### The pressure at which GeBiSbSe4 (I-4m2) reaches the wanted volume per atom

The question was which pressure brings the volume per atom of GeBiSbSe4 (I-4m2) to 24.0 Å³, give or take 0.1 Å³. I answered it with PBEsol runs in the unnamed code. We can only run it at 0, 1.5, 3, 4.5 and 6 GPa.

First I tried 0 GPa. The result was 26.3 Å³.
The value is too high. From physics, pressure lowers the volume per atom. So the next run uses 3 GPa. The result is 25.0 Å³.
A straight line through the two latest results hits the target near 5.3 GPa. The nearest setting is 6 GPa, and there the result was 24.1 Å³.
This lies within the tolerance of the target. The search took three runs.